Finding the thickness of a film with (10-10) faces that gives AlAs (wurtzite) a target minimum direct gap

This search looks for the thickness of a film with (10-10) faces that brings the minimum direct gap of AlAs (wurtzite) to 1.845 eV within 0.030 eV, using Quantum ESPRESSO with RPBE. We started from structures that had been relaxed with LDA. Only the following settings are available for runs: 3.4, 6.9, 10.3 and 13.8 Å.

Running at 10.3 Å first, we obtain 1.741 eV. Since the result falls short and a single run shows no direction, we check 3.4 Å as well. There the value is 2.585 eV. We now know the target falls between 3.4 Å and 10.3 Å. At 6.9 Å, between the two, we get 1.828 eV. The result falls within the tolerance, which completes the search.